**Volume per atom of La2Ti2O7 (Fd-3m) as a function of strain along [110] under uniaxial stress**

We want the strain along [110] under uniaxial stress at which La2Ti2O7 (Fd-3m) has a volume per atom of 12.959 Å³, to within 0.020 Å³. The runs below use PBE in VASP 6.6.1. For this question, the choice is limited to -3, -1.5, 0, +1.5 and +3 %, since those are the only settings at which runs are possible.

We start at 0 %. This gives 13.089 Å³. At this point the result is too high. It is known that stretching a crystal usually gives it more volume. Following that, the next run uses -1.5 %, and the value there is 13.004 Å³.

The last step went the right way but not far enough. Going further, to -3 %, gives 12.917 Å³. The search ends without a match. Settings -3 % and -1.5 % are adjacent and bracket the target of 12.959 Å³, yet both miss the tolerance. Of the two, -3 % comes closest with 12.917 Å³. Interpolating linearly between them puts the target at roughly -2.3 %.